The question here is at which thickness of a film with (110) faces the mean nearest-neighbour distance of InAuSn (I4mm) reaches 2.902 Å, within 0.006 Å. Calculations with PBE in VASP are used to answer it. Calculations are available only at the following settings: 4.7, 7, 9.3 and 11.6 Å.

Starting at 4.7 Å, the result is 2.953 Å.

Starting at the limit of the range, the first run gave too high a value. The remaining settings all lie on one side of it. Of these, 7 Å comes next. Its run gives 2.902 Å.

At 7 Å we obtain 2.902 Å, which meets the target. The search needed two runs.